Finding the biaxial strain in the (0001) plane at which Nb3Br8 (R-3m) attains a chosen mean nearest-neighbour distance

The aim here is to find at which biaxial strain in the (0001) plane the mean nearest-neighbour distance of Nb3Br8 (R-3m) comes to 2.587 Å, within 0.001 Å. I answer this with LDA calculations in SIESTA 5.4.2. Calculations can be carried out only at the following settings: -1, 0, +1 and +2 %.

The first run, at +2 %, gave 2.603 Å.

It is known that stretching a crystal usually moves its atoms apart. As my value so far was too high, I moved to +1 %, where the calculation gave 2.598 Å.

The last two runs, joined by a straight line, point to about −1.2 %. At −1 %, the closest available setting, I obtained 2.587 Å.

This is close enough to 2.587 Å to fall within the tolerance, so no further runs were needed.